**A prescribed static permittivity for In2Ge2O7 (Fd-3m) and the pressure required to reach it**

Calculations with PBEsol, performed with VASP, are used to establish at which pressure the static permittivity of In2Ge2O7 (Fd-3m) comes to 20.07 within 0.10. The settings open to calculation are restricted to 0, 2, 4 and 6 GPa.

The first run, at 6 GPa, gives 17.44. The first run was made at the outermost setting available, and the value it gave lies below the target. Only settings on one side therefore remain, and the next run is made at 4 GPa, which gives 18.18. A straight line drawn through the last two points meets the target at about -1.1 GPa. The next run is carried out at the nearest available setting, 0 GPa, with the result 20.00. With this result the target of 20.07 is reached within the tolerance, and the search is ended.